A target Debye temperature among crystals that contain zirconium

Which of 9 crystals that contain zirconium has a Debye temperature of 523.55 K, within 10.00 K? Candidates are calculated one at a time, using PET-MAD-S 1.6 in UPET. Below, each candidate appears with its known mean atomic mass.

<table>
<tr><th>candidate</th><th>structure</th><th>mean atomic mass (u)</th></tr>
<tr><td>ZrHfIn2N4</td><td>Imma</td><td>69</td></tr>
<tr><td>Zr2W3N5</td><td>P-6m2</td><td>80</td></tr>
<tr><td>ZrTi3Si4</td><td>Pmmm</td><td>43</td></tr>
<tr><td>ZrTiC2</td><td>I4_1/amd</td><td>41</td></tr>
<tr><td>Zr3HfNbC3N2</td><td>Imm2</td><td>61</td></tr>
<tr><td>ZrSi4C5</td><td>I-4</td><td>26</td></tr>
<tr><td>ZrHf2Nb2N5</td><td>I4mm</td><td>70</td></tr>
<tr><td>MgZrInRu</td><td>P4mm</td><td>83</td></tr>
<tr><td>ZrAlB4</td><td>Pmmm</td><td>27</td></tr>
</table>

For crystals that contain zirconium, mean atomic mass and Debye temperature tend to move in opposite directions. Earlier results show a higher mean atomic mass mostly paired with a lower Debye temperature. This steers the choice. The opening candidate, ZrAlB4, yields 744.73 K. Too high. ZrHfIn2N4, with a higher mean atomic mass of 69 u, comes next. It yields 518.90 K. This is the crystal sought. The search ends.